The biaxial strain in the (001) plane at which MgSiN2 (I-42d) attains a given minimum direct gap

The question is at which biaxial strain in the (001) plane the minimum direct gap of MgSiN2 (I-42d) reaches 4.82 eV, within 0.02 eV. Calculations with LAK in VASP answer it. Runs could be performed at -2.4, -1.2, 0, +1.2 and +2.4 % and at no other settings.

The first run, at 0 %, gives 4.73 eV. Since the value is too low and one run leaves the direction open, the next run is at -2.4 %, giving 4.87 eV. By a linear estimate from the last two runs, the target lies at about -1.5 %. The nearest setting, -1.2 %, yields 4.79 eV. The search ends without a match. The settings -2.4 % and -1.2 % are neighbours whose results bracket the target of 4.82 eV, though both miss the tolerance. The closest result is that of -1.2 %, at 4.79 eV, and a linear estimate puts the target at about -1.7 %.